**Finding the pressure that gives TiSnPb2O6 (P4/mmm) a chosen band gap**

The aim is to find the pressure at which TiSnPb2O6 (P4/mmm) has a band gap of 2.41 eV, within 0.01 eV. Method: PBEsol in VASP. The search is limited to 0, 3, 6, 9 and 12 GPa, as runs at other settings are not possible.

At 0 GPa the result is 2.28 eV. Starting at the extreme setting left a value that is too low. Every remaining setting lies on one side. The next run uses 3 GPa and gives 2.34 eV. A straight line through the two latest runs points to about 6.5 GPa. The run at 6 GPa, closest to it, gives 2.38 eV. A straight line through the last two runs reaches the target at about 8.3 GPa. The nearest available setting is 9 GPa, which gives 2.42 eV. This is within the tolerance of the target, so the search ends.